Screening crystals that contain scandium for a target elastic constant C12

Among 12 crystals that contain scandium, I am looking for one with an elastic constant C12 of 26 GPa, within 4 GPa. I calculate the elastic constant C12 one candidate at a time with PBE in the unnamed code.

I start from earlier calculations, which give the mean nearest-neighbour distance for every candidate:

```
candidate  structure  mean nearest-neighbour distance (Å)
Sc3GaN4        P-43m                               2.0537
ScGaO3          R-3c                               1.8821
Sc3AlN4       I4/mmm                               2.1615
Sc3InN4       I4/mmm                               2.2495
LuSc2AlO6         R3                               2.0080
YSc2AlN4         R3m                               2.2346
Sc4InN5         R-3m                               2.2645
ScPt       CsCl type                               2.8593
KScNb2O6      P4/mmm                               2.1474
BaSc4Si3      P4/mmm                               2.8450
ScSb       rock salt                               2.9437
Y2ScAlN4        R-3m                               2.2788
```

Earlier results for crystals that contain scandium show that those with a larger mean nearest-neighbour distance mostly have a lower elastic constant C12, and I used this to guide my choice. The first calculation, for KScNb2O6, gives 109 GPa. Above target, so the next candidate is ScPt, with a larger mean nearest-neighbour distance of 2.8593 Å. It gives 118 GPa. The rule of thumb failed for ScPt, whose result moved away from the target. The mean nearest-neighbour distance alone does not settle it, so the search continues. Since the result is too high, I moved to ScSb, whose mean nearest-neighbour distance is larger at 2.9437 Å. The result is 24 GPa. This is the crystal I was looking for, so the search ends after three runs.